Searching crystals with the spinel structure for a target Debye temperature

The target is a Debye temperature of 417.8 K, with a tolerance of 8.0 K. There are 9 crystals with the spinel structure to choose from. Each Debye temperature comes from a SevenNet-0 calculation in SevenNet. The table below gives the known mean atomic mass of every candidate.

| candidate | mean atomic mass (u) |
|---|---|
| ZnAl2O4 | 26.2 |
| ZnIn2O4 | 51.3 |
| MgIn2O4 | 45.4 |
| Cr2NiS4 | 41.6 |
| Sc2ZnO4 | 31.3 |
| Sc2CdO4 | 38.0 |
| ZnGa2O4 | 38.4 |
| Ni2CuS4 | 44.2 |
| La2CdS4 | 74.1 |

Earlier results for crystals with the spinel structure show a trend. Those with a higher mean atomic mass mostly have a lower Debye temperature. This trend guides the choice of candidates.

The first crystal tried is ZnGa2O4, with a Debye temperature of 495.5 K. This is too high. So a crystal with a higher mean atomic mass is next: MgIn2O4, with 45.4 u. It gives 416.3 K. This crystal reaches 417.8 K within the tolerance. The search stops here.